Searching crystals of three elements for a target minimum direct gap

Which of 12 crystals of three elements has a minimum direct gap of 2.2 eV, within 0.2 eV? We calculate the minimum direct gap one candidate at a time with HSEsol in VASP 6.6.1. The crystal structures were relaxed beforehand with PBE. For every candidate, the mean atomic mass is already known and listed here.

```json
[
  {"candidate": "CsPbI3 (Pnma)", "mean atomic mass (u)": 144.16},
  {"candidate": "Zn2TeSe (P3m1)", "mean atomic mass (u)": 84.33},
  {"candidate": "Zn2SeS (Cm)", "mean atomic mass (u)": 60.45},
  {"candidate": "TiSiO4 (Cmmm)", "mean atomic mass (u)": 23.32},
  {"candidate": "HfSnO4 (Cmmm)", "mean atomic mass (u)": 60.20},
  {"candidate": "ZrGe3O8 (C222)", "mean atomic mass (u)": 36.43},
  {"candidate": "Cs2Ni3Se4 (Fmmm)", "mean atomic mass (u)": 84.20},
  {"candidate": "CaMgS2 (R-3m)", "mean atomic mass (u)": 32.13},
  {"candidate": "La3YO6 (P3m1)", "mean atomic mass (u)": 60.16},
  {"candidate": "Na2TiF6 (P-3m1)", "mean atomic mass (u)": 23.09},
  {"candidate": "SrCuSb (half-Heusler)", "mean atomic mass (u)": 90.98},
  {"candidate": "Al5As3P2 (R3m)", "mean atomic mass (u)": 42.16}
]
```

Earlier results for crystals of three elements show that those with a higher mean atomic mass mostly have a smaller minimum direct gap. We use this to guide the choice.

We start with Zn2TeSe, whose minimum direct gap comes out as 1.3 eV. That is too low, so the next candidate should have a lower mean atomic mass: Zn2SeS, with 60.45 u. It gives 2.6 eV. We need to come down, so we try a higher mean atomic mass: Cs2Ni3Se4 at 84.20 u, which gives 2.3 eV. That meets the target of 2.2 eV, and this crystal is the one we were after.